### Defect formation energy across a set of magnesium vacancies in crystals that contain sulfur

Among 9 magnesium vacancies in crystals that contain sulfur, a crystal with a defect formation energy within 0.1 eV of 5.2 eV is sought. Each candidate is calculated in turn with PBE, using VASP 6.6.1. The maximum shift of a host atom of each candidate, known from earlier calculations, is listed below.

| candidate | crystal structure | defect | max. shift of a host atom (Å) |
|---|---|---|---|
| MgZnSeS | P3m1 | Mg vacancy (next to 1 S and 3 Se), cell of 47 atoms | 0.22 |
| Mg2Hg3Te4S | Cm | Mg vacancy (next to 4 Te), cell of 29 atoms | 0.36 |
| Mg8SeS7 | P3m1 | Mg vacancy (site 7 of 8), cell of 47 atoms | 0.14 |
| Mg4ZnS5 | C2/m | Mg vacancy (site 1 of 2), cell of 29 atoms | 0.13 |
| Mg4TeSeS2 | P3m1 | Mg vacancy (next to 3 S and 1 Se), cell of 31 atoms | 0.16 |
| Mg2ZnS3 | Immm | Mg vacancy, cell of 29 atoms | 0.25 |
| Mg2SeS | P-4m2 | Mg vacancy, cell of 31 atoms | 0.14 |
| Mg2Zn3CdS6 | P3m1 | Mg vacancy (site 2 of 2), cell of 35 atoms | 0.08 |
| MgSn2Se2S | P-3m1 | Mg vacancy, cell of 23 atoms | 0.29 |

Earlier results for magnesium vacancies in crystals that contain sulfur show that those with a larger maximum shift of a host atom mostly have a lower defect formation energy. This trend guides the choice of candidates. The search begins with the Mg vacancy in Mg4TeSeS2. Its defect formation energy is 4.8 eV. Below the target, the search moves to a smaller maximum shift of a host atom and takes the Mg vacancy in Mg4ZnS5 (0.13 Å). This gives 5.0 eV. From a straight line through the two latest results, the target corresponds to a maximum shift of a host atom of roughly 0.10 Å. Among the remaining crystals, the Mg vacancy in Mg2Zn3CdS6 (0.08 Å) is closest. Its result is 5.6 eV. For the target of 5.2 eV, the computed values and the search rule place the required maximum shift of a host atom between 0.08 Å and 0.13 Å. No remaining candidate has maximum shift of a host atom in this range, so the search was stopped after three runs. The nearest value obtained was 5.0 eV, for the Mg vacancy in Mg4ZnS5.